To find where the volume per atom of Cd3Te2Se (I-4m2) equals 31.90 Å³ within 0.02 Å³, we vary the strain along [100] under uniaxial stress and calculate each setting with PBEsol in VASP. We compute this quantity only at -3.6, -2.4, -1.2 and 0 %.

We start at 0 % and obtain 32.14 Å³. So far the value is too high. The known trend that stretching a crystal usually gives it more volume points toward -1.2 %, and the run there produces 32.02 Å³. A linear estimate from the last two runs puts the target near -2.4 %, so we run at -2.4 %, the closest available setting, and obtain 31.89 Å³. The result meets the tolerance, and no further runs are needed.